**Finding a crystal among crystals of space group R-3m that has the wanted minimum direct gap**

This entry follows a search through 15 crystals of space group R-3m for a minimum direct gap of 1.568 eV, within 0.050 eV. Each candidate is calculated in turn with r2SCAN+rVV10, using VASP 6.6.1. The crystal structures were relaxed with PBE before these calculations. The mean atomic mass is already known for every candidate and is listed below.

```
candidate	mean atomic mass (u)
SiGe	50.4
CdSnSe2	97.3
Sc2In3N5	50.4
ScGaN2	35.7
Li4BrCl3	26.8
Pb5Se3S2	133.7
ZrRuN2	55.1
ScInN2	46.9
Si5PbN8	32.8
Y3Sc2N5	42.7
Y6ScInN8	50.3
Sc8AlGaN10	29.8
ScAlN2	25.0
SrSnSe2	91.1
Sc8AlInN10	32.1
```

For crystals of space group R-3m, earlier results point to a rule: a higher mean atomic mass usually means a smaller minimum direct gap. That guides the choice of candidates.

Starting with Pb5Se3S2, we get 0.701 eV.

Since that is too low, we pick CdSnSe2, whose mean atomic mass is lower at 97.3 u. Its result is 0.627 eV.

With CdSnSe2, the result moved away from the target instead of toward it. The mean atomic mass isn't all that counts, so we go on with the search. Since that is too low, we pick SrSnSe2, whose mean atomic mass is lower at 91.1 u. Its result is 1.343 eV.

That is too low, so next comes a crystal with a lower mean atomic mass: ZrRuN2, at 55.1 u. It gives 0.964 eV.

That went the wrong way: ZrRuN2 is further from the target, which shows that the mean atomic mass doesn't decide everything. We carry on. Since that is too low, we pick Y3Sc2N5, whose mean atomic mass is lower at 42.7 u. Its result is 1.056 eV.

That is too low, so next comes a crystal with a lower mean atomic mass: Sc8AlGaN10, at 29.8 u. It gives 1.549 eV.

This is the crystal the search was after, found after six runs.